**Matching a target longitudinal speed of sound among crystals of space group I-4m2**

Here we search 11 crystals of space group I-4m2 for a longitudinal speed of sound of 7.196 km/s, to within 0.100 km/s. Each candidate is calculated in turn with PBEsol, using VASP 6.6.1. From previous calculations, the mean nearest-neighbour distance of every candidate is known. The table lists them.

| candidate | mean nearest-neighbour distance (Å) |
|---|---|
| AlGa2In2As5 | 2.5135 |
| Ga3In2SbAs4 | 2.5418 |
| AlGa2N3 | 1.9206 |
| AlIn2As2P | 2.5114 |
| AlIn2As3 | 2.5528 |
| InB2P3 | 2.0876 |
| AlIn2SbAs2 | 2.5984 |
| BeCd2Se3 | 2.4548 |
| KLiHgTe2 | 3.0296 |
| Mg2ZnTe3 | 2.7165 |
| Zn2HgS3 | 2.3630 |

For crystals of space group I-4m2, earlier data suggest the mean nearest-neighbour distance and the longitudinal speed of sound mostly move in opposite directions: a larger mean nearest-neighbour distance usually means a lower longitudinal speed of sound. This steers the search.

First up is Zn2HgS3, which gives 4.366 km/s. Below target. Next is AlGa2N3, chosen for its smaller mean nearest-neighbour distance (1.9206 Å), and it gives 8.070 km/s. A linear estimate from the last two results points to a mean nearest-neighbour distance of about 2.0250 Å. The closest remaining candidate is InB2P3 (2.0876 Å), which gives 7.211 km/s. This crystal meets the target, so the search is done.